## A wanted Poisson's ratio for TaNbP2 (Cm) by adjusting the share of P replaced by As

The aim is the share of P replaced by As at which TaNbP2 (Cm) has a Poisson's ratio of 0.269, to within 0.001. Calculations use PET-OMat-S in UPET 0.3.1. The available settings are 0, 16.7, 50, 83.3 and 100 %. No other setting can be run.

At 0 %, the first calculation gives 0.261. The opening run, at the extreme setting, gave a value below the target. That leaves settings on a single side, and 16.7 % came next, with a result of 0.263. The last step went the right way but not far enough, so 83.3 % comes next. It gives 0.270. This is within the tolerance. The search is complete after three runs.